# Searching among crystals that contain selenium for a prescribed band gap

Among 11 crystals that contain selenium, a crystal with a band gap of 1.04 eV within 0.04 eV is sought. The candidates are calculated one after another with optB88-vdW in VASP 6.6.1. Prior to these calculations, the structures were relaxed with r2SCAN+rVV10.

The following table gives the mean atomic mass of every candidate, which is known in advance.

| candidate | mean atomic mass (u) |
|---|---|
| Sn3Bi6Te11Se (Cm) | 147.3 |
| Ge2Sn2TeSe2S (Pm) | 87.5 |
| GeSnSeS (P2_1/m) | 75.6 |
| Sn2Te3Se (P3m1) | 116.5 |
| W2Te3Se (P3m1) | 138.2 |
| WMo3Te7Se (P3m1) | 120.3 |
| Sn3Sb6Te11Se (Cm) | 122.3 |
| Ge2SeS (Pm) | 64.1 |
| GeSnSeS (Pm) | 75.6 |
| Ga3BiTe2Se4 (Cm) | 98.9 |
| Mo2Te3Se (P3m1) | 108.9 |

In earlier results for crystals that contain selenium, crystals with a higher mean atomic mass were mostly found to have a smaller band gap, and this was taken into account in choosing the next candidate. The search is begun with Mo2Te3Se, giving 0.58 eV. This result is too low, so a crystal with a lower mean atomic mass is taken next: GeSnSeS (P2_1/m), with a mean atomic mass of 75.6 u. It gives 0.89 eV. The value is too low, and Ge2SeS, having a lower mean atomic mass of 64.1 u, is therefore examined. It gives 1.02 eV. This crystal meets the target within the tolerance and is thus the one being looked for.